### Setting the volume per atom of Ba6ZrSnO2 (P4/mmm) by adjusting the strain along [001] under uniaxial stress

At which strain along [001] under uniaxial stress does the volume per atom of Ba6ZrSnO2 (P4/mmm) come to 31.11 Å³, within 0.02 Å³? This is determined here with LDA calculations carried out in VASP. Runs can be carried out only at 0, +1, +2 and +3 %, so the answer has to be found among these settings.

At 0 %, the first run gives a value of 30.80 Å³.

So far the value is too low. Since stretching a crystal usually gives it more volume, the next setting should lie on the side that corrects this, and +2 % was chosen. It gave 31.12 Å³.

This is within the tolerance, and the search ends here after two runs.

Between the runs, an interpolation places the exact value of 31.11 Å³ at about +1.94 %.